At what share of V replaced by Cr does the mean nearest-neighbour distance of V (bcc) reach 2.53 Å, within 0.01 Å? Calculations with PBEsol in VASP 6.6.1 answer the question. The calculations could be run only at 0, 25, 50 and 75 %.

The first run, at 50 %, gives 2.49 Å. So far the value is too low. To learn which way to move, we also run at 0 %. That gives 2.56 Å. By a linear estimate, the target lies near 21 %. The next run uses the closest setting, 25 %. It returns 2.53 Å. The value falls within the tolerance. With three runs, the search is complete.

The table below lists every run described above, in the order in which it was made.

```
share replaced (%),mean nearest-neighbour distance (Å)
50,2.49
0,2.56
25,2.53
```